Out of 12 crystals that contain oxygen, which one has a mean nearest-neighbour distance of 2.284 Å within 0.010 Å? Candidates are calculated one at a time with PBEsol in VASP 6.6.1 to answer this. The table below gives the mean atomic mass of each candidate, which is already available.

```
candidate   structure  mean atomic mass (u)
Ti3NbO8         P-4m2                  30.4
Mn2SeO           R-3m                  51.2
Li2NbAgO4       P-6m2                  34.8
Ba2CuB6O12        R-3                  28.3
IrWO4            Cmmm                  73.3
Y3ScO6            R-3                  40.8
SrBi2O6         P-31m                  66.8
KNa2CuO2         I4mm                  30.1
Sr3Hf2TiO9     P4/mmm                  54.1
Al4CdSnO8        C2/m                  33.4
ZrHfO4        P-42_1m                  55.6
NaO          P4_2/mnm                  19.5
```

The choice of candidates is guided by earlier results for crystals that contain oxygen, in which a higher mean atomic mass has mostly gone together with a larger mean nearest-neighbour distance.

1. The search begins with NaO, for which the mean nearest-neighbour distance is 1.899 Å.
2. As the result lies below the target, the search continues with Mn2SeO, where the mean atomic mass is higher at 51.2 u, and obtains 2.287 Å.

That does it: Mn2SeO gives 2.287 Å, found in two runs.